## Searching among crystals that contain tin for a chosen volume per atom

Among 13 crystals that contain tin, the aim is one with a volume per atom of 22.3 Å³, give or take 0.6 Å³. The volume per atom is calculated with r2SCAN in VASP for one candidate after another.

Already on hand for all candidates is the mean atomic mass, given below.

| candidate | structure | mean atomic mass (u) |
|---|---|---|
| Ge3Sn2Pb4C3 | P3m1 | 110.0 |
| CoSnO3 | R-3 | 45.1 |
| Ba3Ta2SnO9 | P6_3/mmc | 69.1 |
| ZrHfSn2O8 | Pm | 52.9 |
| SrCaSn2O6 | Imm2 | 46.1 |
| HfSi2Ge4SnO16 | Cm | 37.5 |
| GdSn3 | Cu3Au type | 128.3 |
| SnP3 | R-3m | 52.9 |
| GeSnSb2Te4Se | Cm | 113.8 |
| Ge3SnTe2S2 | P4/mmm | 82.0 |
| HfAu2Sn | Heusler | 172.8 |
| Si4Ge5Sn | Cm | 59.4 |
| AlFe6SnC2 | Fm-3m | 50.5 |

For crystals that contain tin, earlier calculations suggest that the volume per atom is mostly larger when the mean atomic mass is higher. The choice of candidates follows that trend. A calculation for SrCaSn2O6 opens the search and yields 13.0 Å³. To bring the value up, a crystal with a higher mean atomic mass is chosen: Ge3Sn2Pb4C3, at 110.0 u. It gives 23.7 Å³. Above the target, then. Next in line is Ge3SnTe2S2, chosen for its lower mean atomic mass of 82.0 u, and it gives 25.0 Å³. With Ge3SnTe2S2, the value drifts away from the target despite the rule of thumb. So mean atomic mass is only part of the picture, and the search carries on. Since the value is above the target, Si4Ge5Sn follows, its mean atomic mass of 59.4 u being lower. It returns 22.6 Å³. This crystal fits, and the search ends here.